### Exercise: the minimum direct gap of GeO2 (rutile) as a function of the biaxial strain in the (001) plane

For GeO2 (rutile), we look for the biaxial strain in the (001) plane at which the minimum direct gap comes to 2.222 eV, allowing a deviation of 0.008 eV. Each run uses r2SCAN in VASP. Calculations are available only at the following settings: -0.5, 0, +0.5 and +1 %.

Starting at 0 %, the calculation yields 2.278 eV. The value is too high, but one result does not show the direction. A second run at +1 % gives 2.172 eV. Drawing a straight line through the last two points gives an estimate of about +0.53 %. We run the nearest setting, +0.5 %, and get 2.224 eV. With this result inside the tolerance, the search ends after three runs.